We calculate the density of Mg3Zn5S8 (Pm) with r2SCAN in VASP at several values of the biaxial strain in the (100) plane, and stop when it reaches 3.34 g/cm³ within 0.01 g/cm³. We restrict the search to -2, -1, 0, +1 and +2 %, since the setup allows runs at these settings only.

At 0 %, the first calculation yields 3.30 g/cm³.

The current value is too low, and stretching a crystal usually lowers its density. The next run therefore uses −2 % and returns 3.37 g/cm³.

Drawing a straight line through the last two results, we expect the target at about −1.1 %. The closest setting we can use is −1 %, which gives 3.33 g/cm³.

This falls within the tolerance, which completes the search in three runs.